We look for the pressure at which Ti2SnPb3O9 (P4/mmm) has a density of 8.911 g/cm³, within 0.030 g/cm³. The runs use PBEsol in VASP. The available settings are 0, 3, 6 and 12 GPa. No other settings can be run.

The first run, at 0 GPa, gives 8.636 g/cm³. The current value is too low, and pressure raises the density. We therefore try 6 GPa and get 8.908 g/cm³. This is within the tolerance, so the search ends.